We search 8 crystals of three elements for a crystal with a volume per atom of 10.9 Å³, accepting deviations up to 0.7 Å³. Each candidate is calculated separately with HSE06 in the unnamed code. Already available for every candidate is the mean atomic mass, listed in the following table.

```
candidate  structure  mean atomic mass (u)
SrCuGe3         I4mm                 73.81
Mg2NbO3        P-3m1                 31.59
MgVO2           C2/m                 26.81
Sn5PbSe6        C2/m                106.21
Mg2TeS            Cm                 52.07
InCuSn          R-3m                 99.03
B4As3N         P-43m                 35.25
IrWO4           Cmmm                 73.34
```

Since earlier results for crystals of three elements show a larger volume per atom mostly accompanying a higher mean atomic mass, this relation serves as a guide in the search.

The first candidate is Mg2NbO3, for which the volume per atom comes out as 9.6 Å³.

Since the result lies below the target, we turn to a crystal with a higher mean atomic mass, namely Mg2TeS at 52.07 u. It gives 27.7 Å³.

By a straight line through the last two results, the target lies near a mean atomic mass of 33.06 u. B4As3N comes closest among the rest (35.25 u) and gives 11.4 Å³.

Since the value falls inside the tolerance, the search ends here with this crystal as the one sought.